I looked for a crystal among 13 crystals of three elements whose effective hole mass is 0.222 mₑ, allowing 0.040 mₑ either way, using LDA in Quantum ESPRESSO on one candidate at a time. From earlier calculations I already have the minimum direct gap for every candidate, listed below.

```
candidate  structure  minimum direct gap (eV)
Al5As3P2         R3m                    2.123
CaMg2Sb2       P-3m1                    1.402
BaHI          P4/nmm                    2.245
ScGaN2            Cm                    2.059
NaScO2          R-3m                    4.709
Sc2GaN3        P-3m1                    1.908
In2CdS4          I-4                    1.308
Li5Br2Cl3       R-3m                    5.156
Zn4SeS3         P3m1                    1.589
Mg8SeS7         P3m1                    2.689
NaICl2          R-3m                    2.206
Zn2HgS3         P3m1                    0.596
CaMg3O8          R-3                    3.444
```

For crystals of three elements, earlier results suggest that the effective hole mass is mostly larger when the minimum direct gap is larger. I pick the next candidate with this in mind.

The first candidate is Li5Br2Cl3, and its effective hole mass comes out as 0.817 mₑ. Too high, so I move to a smaller minimum direct gap and pick CaMg3O8 (3.444 eV). The result is 1.570 mₑ. With CaMg3O8 the value went the wrong way, contrary to the rule of thumb. The minimum direct gap alone does not decide it, and I go on. To bring the value down I go to a smaller minimum direct gap: Zn2HgS3 at 0.596 eV gives 0.260 mₑ. The result is close enough to 0.222 mₑ, which makes this the crystal I was after.